Finding a crystal with a wanted effective hole mass among crystals that contain arsenic

Which of the 12 crystals that contain arsenic reaches an effective hole mass of 0.24 mₑ, within 0.01 mₑ? We answer this by calculating candidates one at a time with WC in Quantum ESPRESSO 7.5. The crystal structures were relaxed beforehand with PBE, a different method from the one used for these values. Previous calculations supply the minimum direct gap of each candidate. They are summarised in the following table.

| candidate | structure | minimum direct gap (eV) |
|---|---|---|
| BiAsO4 | Cmcm | 2.17 |
| NbAsO4 | Cmcm | 1.39 |
| RuAs2 | Pnnm | 0.76 |
| Al3Sb2As | Imm2 | 0.94 |
| AlGa2AsP2 | P3m1 | 1.07 |
| AlIn2AsP2 | P3m1 | 0.40 |
| Al4AsP3 | Amm2 | 1.33 |
| Al3AsP2 | Imm2 | 1.49 |
| Al4As3P | Amm2 | 1.32 |
| AlB2AsP2 | P3m1 | 1.42 |
| Al2SbAs | P-4m2 | 1.03 |
| MgSiAs2 | Pna2_1 | 1.41 |

For crystals that contain arsenic, previous results suggest that the minimum direct gap and the effective hole mass tend to rise together: a larger minimum direct gap mostly means a larger effective hole mass. The search makes use of this. We started with Al3AsP2, which gives 0.30 mₑ. The result is above the target, which points to a crystal with a smaller minimum direct gap. Next is Al4As3P (1.32 eV), giving 0.24 mₑ. This crystal is the one we were looking for, so the search stops here.